The question is which of 10 crystals of space group P-4m2 has a density of 8.14 g/cm³, within 0.20 g/cm³. We calculate the density with SevenNet-0 in SevenNet, one candidate at a time.

The candidates and their known mean atomic mass are listed in the table.

| candidate | mean atomic mass (u) |
|---|---|
| CrPt2W5 | 170.2 |
| Zr2HfMoO8 | 48.7 |
| ZnHgO2 | 74.5 |
| Al2SbP | 51.7 |
| YGaN2 | 46.7 |
| HfTi3O8 | 37.5 |
| Ti3SiO8 | 25.0 |
| SiGe2Sn | 73.0 |
| Zn2SeS | 60.4 |
| Be2SeS | 32.3 |

For crystals of space group P-4m2, previous results suggest that the mean atomic mass and the density tend to rise together: a higher mean atomic mass mostly means a higher density. The search makes use of this. A first run for Zr2HfMoO8 yields 7.20 g/cm³. The result is below the target, which points to a crystal with a higher mean atomic mass. Next is Zn2SeS (60.4 u), giving 4.59 g/cm³. The result for Zn2SeS moved away from the target, against the rule of thumb, so the mean atomic mass is not all that counts. Since the value is too low, we picked ZnHgO2, which has a higher mean atomic mass of 74.5 u. The result is 8.13 g/cm³. This crystal is the one we were looking for, so the search stops here.